# Finding a crystal of the right density among crystals of space group Pmmm

The task is to find which of 9 crystals of space group Pmmm has a density of 12.1 g/cm³, within 0.3 g/cm³. The density is calculated for one candidate at a time, with r2SCAN in the unnamed plane-wave code. The following list gives the known mean atomic mass for all candidates.

| candidate | mean atomic mass (u) |
|---|---|
| CoNiW2 | 121 |
| Mn2AuPd | 103 |
| TaCoSi2 | 74 |
| Ti3MoSi4 | 44 |
| CoNi3Si8 | 38 |
| HfCoSi2 | 73 |
| TiPtSi2 | 75 |
| NbCoSi2 | 52 |
| VCoSi2 | 42 |

For crystals of space group Pmmm, earlier results indicate that the mean atomic mass and the density mostly rise together, with a higher mean atomic mass going with a higher density. We let this guide the search.

The first candidate is NbCoSi2, whose density comes out at 6.6 g/cm³. That is too low, so the next candidate should have a higher mean atomic mass: Mn2AuPd, with 103 u, which gives 11.1 g/cm³. A straight line through the last two results puts the target at a mean atomic mass of about 114 u. Of the candidates left, CoNiW2 comes nearest with 121 u, and it gives 15.5 g/cm³. After three runs, the search stops without finding the crystal it was meant to find. The rule behind the search and the values obtained so far place the wanted mean atomic mass between 103 u and 121 u, but no remaining candidate has a mean atomic mass in that range. Of the crystals computed, Mn2AuPd came closest, with 11.1 g/cm³.